At which pressure does the volume per atom of Ba4NbInO8 (C2/m) come to 16.4 Å³, within 0.1 Å³? Calculations with MACE-MPA-0 in MACE 0.3.16 answer the question. For this question, the data set offers runs at 0, 3, 6 and 12 GPa and nowhere else.

The first run, at 0 GPa, gives 17.3 Å³. Because the value is too high and pressure lowers the volume per atom, the search chooses 3 GPa next. That run returns 16.8 Å³. A linear estimate from the last two runs puts the target near 5.4 GPa. We run at 6 GPa, the closest setting available, and obtain 16.4 Å³. The target, 16.4 Å³, is reached within the tolerance, and the search stops.